We look for the pressure that gives BN (zinc blende) a minimum direct gap of 8.835 eV, within 0.009 eV. Each run is a PBEsol calculation in VASP. Runs were possible at a fixed set of settings only. These were 0, 4, 8 and 16 GPa.

The search begins at 16 GPa, with a result of 8.971 eV. The first run sat at one end of the range of settings, and its value was too high. That leaves only settings on one side. The next run uses 4 GPa. It gives 8.838 eV. That is within the tolerance, and the search ends.